## Searching among crystals that contain cadmium for a target band gap

Which of 10 crystals that contain cadmium has a band gap of 0.9 eV, within 0.1 eV? To answer this, the band gap was calculated one candidate at a time using PBEsol in Quantum ESPRESSO 7.5.

The following table summarises the formation energy of each candidate as known from earlier calculations.

```
candidate           formation energy (eV/atom)
AlGaIn2Cd2O8 (R3m)                      −1.752
ScInCd3O6 (R3m)                         −1.677
Cd2Hg6Se3S5 (P3m1)                      −0.275
Ga2Cd4AgAuO8 (C2)                       −0.997
Zn2Cd3TeS4 (I-4m2)                      −0.600
CdNi3N (Pm-3m)                          −0.150
ZnAl4CdO8 (F-43m)                       −2.588
Ga2CdSe4 (Aem2)                         −0.568
Cd2Hg3Se2S3 (R3m)                       −0.348
Ca2MgCdPd (Imm2)                        −0.428
```

Previous results for crystals that contain cadmium reveal a tendency for a higher formation energy to accompany a smaller band gap, and the candidates were chosen with this in mind.

Starting with Zn2Cd3TeS4, the band gap comes out as 0.3 eV. Because the last result is too low, Ga2Cd4AgAuO8 was taken next, as its formation energy of −0.997 eV/atom is lower, and the calculation gives 0.0 eV. The value for Ga2Cd4AgAuO8 moved away from the target instead of toward it, so the formation energy is not the whole story, and further candidates were tried. Since the result is too low, I chose a crystal with a lower formation energy next, namely AlGaIn2Cd2O8 (−1.752 eV/atom), and it gives 0.8 eV. This is close enough to the target of 0.9 eV, so this crystal is the one that was sought, found after three runs.